## Search over biaxial strain in the (100) plane for a prescribed density of states near the Fermi level of CoNiRu (Cm)

This section describes a search for the biaxial strain in the (100) plane that brings the density of states near the Fermi level of CoNiRu (Cm) to 1.316 states/eV per atom, within 0.007 states/eV per atom. All runs use PBEsol in VASP. Runs can be carried out at -1.2, 0, +1.2 and +2.4 % only.

The first run, at 0 %, gives 1.300 states/eV per atom.
Being below the target, this result calls for a second run to show the direction of change. At -1.2 %, the value is 1.275 states/eV per atom.
A straight line through the last two runs reaches the target at about +0.8 %. The nearest available setting is +1.2 %, which gives 1.337 states/eV per atom.
No available setting reproduces 1.316 states/eV per atom within the tolerance. The neighbouring settings 0 % and +1.2 % bracket the target, and the better of them, 0 %, gives 1.300 states/eV per atom. A straight line through both results reaches the target at approximately +0.5 %.